Finding a suitable Young's modulus among crystals of space group P6_3mc

We have 10 crystals of space group P6_3mc and want one whose Young's modulus is 119 GPa, give or take 10 GPa. The Young's modulus is calculated with VASP 6.6.1 at the PBEsol level, one crystal at a time.

Earlier calculations provide the following values of the volume per atom for the candidates.

| candidate | volume per atom (Å³) |
|---|---|
| Si2PbC3 | 12.685 |
| MgZnSe2 | 24.264 |
| Ga4SbAs3 | 24.083 |
| HgCdTe2 | 34.445 |
| Si2GeC3 | 10.932 |
| TaAlC2 | 12.899 |
| VAlC2 | 11.522 |
| SiSn | 26.907 |
| Si2SnC3 | 12.122 |
| NaSnSb | 31.003 |

Earlier results for crystals of space group P6_3mc show that those with a larger volume per atom mostly have a lower Young's modulus. We use this to guide our choice. First, NaSnSb: the calculation gives 32 GPa. That falls short of the target, so we choose a candidate with a smaller volume per atom, namely MgZnSe2 at 24.264 Å³. The calculation gives 53 GPa. Too low. Following the rule of thumb, we move to a smaller volume per atom and try TaAlC2 (12.899 Å³), which gives 169 GPa. Too high. Following the rule of thumb, we move to a larger volume per atom and try Ga4SbAs3 (24.083 Å³), which gives 95 GPa. Let us take stock after four runs. The results and the rule we followed both point to volume per atom between 12.899 Å³ and 24.083 Å³ for the crystal we are looking for. Unfortunately, no untried candidate lies in that window, and so we stop. For the record, Ga4SbAs3 came closest, with 95 GPa.